The task is to find the pressure at which AlGa3B2N6 (Amm2) has a volume per atom of 12.0 Å³, to within 0.1 Å³. Calculations with rev-vdW-DF2, run in VASP, are used for this. Only the settings 0, 0.5, 1 and 2 GPa can be computed.

The search starts at 0 GPa. The result there is 12.6 Å³.
The value so far is too high. Since pressure lowers the volume per atom, the next setting is 0.5 GPa, which gives 12.4 Å³.
Continuing in the same direction, the next run is at 1 GPa, giving 12.2 Å³.
The change was in the right direction but too small. Going on to 2 GPa gives 11.9 Å³.
Since this value is within the tolerance, no further run is needed. In total, the search took four runs.
If the runs are interpolated, the setting that gives exactly 12.0 Å³ is about 1.667 GPa.